The aim is to find the pressure that brings the density of Fe3Ni (Fm-3m) to 9.046 g/cm³, to within 0.050 g/cm³. Calculations use CHGNet 0.3.0 in the chgnet package. We can run at 0, 3, 6, 9 and 12 GPa only.

First, at 0 GPa: 8.118 g/cm³. It is known that pressure raises the density. As the current value is too low, the search moves to 3 GPa and obtains 8.318 g/cm³. Linearly, the last two runs point to about 13.9 GPa. Running at 12 GPa, the nearest available, yields 9.024 g/cm³. That is close enough to the target of 9.046 g/cm³, and the search stops here.